A search is made among 10 films with (100) faces for an ionisation energy of 7.7 eV, within 0.1 eV. One candidate at a time is calculated, with PBEsol in VASP 6.6.1.

Values of mean nearest-neighbour distance from earlier calculations are given for each candidate in the table below.

```
candidate       crystal structure    film  mean nearest-neighbour distance (Å)
Sr2ScVO6(100)                I4/m   5.5 Å                               1.9311
Al4GaSb5(100)                Imm2   4.4 Å                               2.6175
ZrO2(100)                P4_2/nmc  10.8 Å                               2.0299
TaAlO4(100)                  C2/m   5.8 Å                               1.8408
Al3In2P5(100)                Imm2   8.0 Å                               2.3789
HfO2(100)                  Pca2_1  10.4 Å                               1.9942
AlGa4Sb5(100)                Imm2   8.7 Å                               2.6419
Al3SbAs2(100)                Imm2   4.1 Å                               2.4442
NbCo2SbS2(100)             Pmn2_1   3.6 Å                               2.2301
AlGaInAs3(100)               Imm2   8.2 Å                               2.4766
```

Earlier results for films with (100) faces show that those with a larger mean nearest-neighbour distance mostly have a lower ionisation energy. This was used to guide the choice. A first calculation, for NbCo2SbS2(100), gives 4.8 eV. Below target, so the next candidate has a smaller mean nearest-neighbour distance: TaAlO4(100) at 1.8408 Å, giving 7.7 eV. This crystal matches the target, so the search is stopped. Total: two runs.